Looking through crystals that contain rubidium for the right formation energy

Among 15 crystals that contain rubidium, I looked for one with a formation energy of -2.304 eV/atom, within 0.070 eV/atom, calculating one at a time with PBE+U in VASP 6.6.1.

From calculations done before, the volume per atom of each candidate is as follows:

```
candidate,volume per atom (Å³)
Rb3Ni2F7 (I4/mmm),15.8
RbNiRe2O8 (P-3),18.0
Rb2CoNiF6 (P4/mmm),14.4
RbTaV3O9 (Pmn2_1),13.3
RbScCo2F10 (Pmma),13.5
Rb2NaVO4 (P2_1/m),18.8
Rb2KNiF6 (P-1),17.8
RbGdHgSe3 (Cmcm),31.7
RbKV2F10 (Pmc2_1),16.5
RbCrPO4 (Pna2_1),16.3
RbBaMnO3 (Cmce),19.2
CsRbNi2F8 (P4/nmm),15.7
Rb4CoO3 (P-1),23.9
Rb2LiV3F12 (R-3m),16.1
CsRb2Ni3F9 (R-3m),16.0
```

Among crystals that contain rubidium, a larger volume per atom has mostly gone with a higher formation energy in earlier results. That steered which candidate I picked next. The first candidate was Rb2KNiF6, and its formation energy came out as -2.662 eV/atom. Too low, so I picked RbBaMnO3, whose volume per atom of 19.2 Å³ is larger. Its result was -2.211 eV/atom. Drawing a straight line through the last two points suggests a volume per atom of roughly 18.9 Å³. The closest remaining candidate is Rb2NaVO4, at 18.8 Å³, which gave -2.308 eV/atom. Since this is within the tolerance, this crystal is the answer, found after three runs.